**Finding the share of V replaced by Mo that gives V2C (CdI2 type) a target lattice parameter a**

To find the share of V replaced by Mo that brings the lattice parameter a of V2C (CdI2 type) to 3.0343 Å (within 0.0070 Å), I ran a series of PBEsol calculations in the unnamed code. I can only run the calculations at 0, 25, 50, 87.5 and 100 %, so the answer has to come from one of those settings.

My first run was at 0 %, which gives 2.8593 Å.

A run at one limit of the range gave a value that is too low. The search can only move inward from there. Next comes 25 %, with a result of 2.9106 Å.

A linear estimate from the last two runs gives roughly 85 %, so the next run was at 87.5 %, the closest I can do, with 3.0155 Å.

The straight line through the last two results hits the target around 99 %. The closest setting is 100 %, and that gives 3.0329 Å.

Since this is within the tolerance, I ended the search here.